# Setting the maximum atomic spin moment of Mn2CoNi (Pmmm) by adjusting the biaxial strain in the (001) plane

Using GPAW 26.7.0 at the PBEsol level, I search for the biaxial strain in the (001) plane that brings the maximum atomic spin moment of Mn2CoNi (Pmmm) to 1.962 μB, with a tolerance of 0.005 μB. The settings available to me were -1.5, -1, -0.5 and 0 %, and I have no results in between.

At −1.5 %, the first calculation yields 1.929 μB. I began at an extreme of the setting range and obtained a value below the target. That left settings on one side only, and I continued with −1 %, which yielded 1.960 μB. This matches the target of 1.962 μB within the tolerance, so I stopped the search after two runs.